# Crystals of the NiAs type: selection by c-axis phonon-limited resistivity at 300 K

For 10 crystals of the NiAs type, the question is which one reaches a c-axis phonon-limited resistivity at 300 K of 36 μΩ cm within 1 μΩ cm. One candidate after another is calculated with PBEsol, using the unnamed code.

Values of the Drude plasma energy, taken from earlier calculations, are shown for every candidate in the table.

| candidate | Drude plasma energy (eV) |
|---|---|
| AlRu | 7.271 |
| NiSn | 7.022 |
| CoTe | 4.869 |
| NbS | 6.317 |
| ScS | 4.028 |
| WP | 6.083 |
| ScTe | 3.223 |
| NbRh | 5.521 |
| ScSe | 3.680 |
| PtTe | 7.202 |

Previous results show a trend within crystals of the NiAs type: a higher Drude plasma energy mostly goes with a lower c-axis phonon-limited resistivity at 300 K. The search uses this to choose.

The first candidate is PtTe, with a calculated c-axis phonon-limited resistivity at 300 K of 19 μΩ cm. A lower Drude plasma energy is needed after this low result, and CoTe, at 4.869 eV, is calculated next, giving 20 μΩ cm. This is too low, so a crystal with a lower Drude plasma energy comes next: ScSe, whose Drude plasma energy is 3.680 eV. It gives 28 μΩ cm. Too low a result leads to ScTe, a candidate with a lower Drude plasma energy (3.223 eV). The calculation gives 36 μΩ cm. This crystal is therefore the one sought, and the search ends.